### Selecting from crystals with the half-Heusler structure that contain platinum by density of states near the Fermi level

The aim is to find, among 13 crystals with the half-Heusler structure that contain platinum, one with a density of states near the Fermi level of 0.475 states/eV per atom (tolerance 0.008 states/eV per atom). Each candidate is calculated in turn with PBE in GPAW 26.7.0. The known mean atomic mass of each candidate:

\begin{tabular}{lr}
\hline
candidate & mean atomic mass (u) \\
\hline
CuAgPt & 122 \\
AlCuPt & 95 \\
MnPtSb & 124 \\
KInPt & 116 \\
MnPtSi & 93 \\
MgPtSb & 114 \\
GaInPt & 127 \\
LuPtBi & 193 \\
ZnAlPt & 96 \\
PdPtSi & 110 \\
InTlPt & 171 \\
PtIrSi & 138 \\
CoPtSi & 94 \\
\hline
\end{tabular}

For crystals with the half-Heusler structure that contain platinum, earlier results mostly pair a higher mean atomic mass with a lower density of states near the Fermi level, and this guides the search. We start with PdPtSi, which gives 0.488 states/eV per atom. Above the target, hence KInPt next, whose mean atomic mass of 116 u is higher. Result: 0.472 states/eV per atom. That is within tolerance. This crystal is the one looked for, and the search ends.